The strain along [100] under uniaxial stress at which the volume per atom of GaIn3Pt2 (P-4m2) reaches 21.916 Å³, within 0.009 Å³, was sought by calculations at the PBE level with SIESTA 5.4.2. For this search, computations are limited to the settings -2, -1, 0, +1 and +2 %.

The starting point was 0 %, for which 21.896 Å³ was found. A value that is too low has been obtained up to this point. Since stretching a crystal usually gives it more volume, the setting +1 % is selected next, and the result is 21.939 Å³. No setting is found that meets the tolerance. The results for the neighbouring settings 0 % and +1 % enclose the target of 21.916 Å³ without reaching it closely enough. The best result, 21.896 Å³, is recorded for 0 %. Linear interpolation gives about +0.5 % as the point where the target would be met.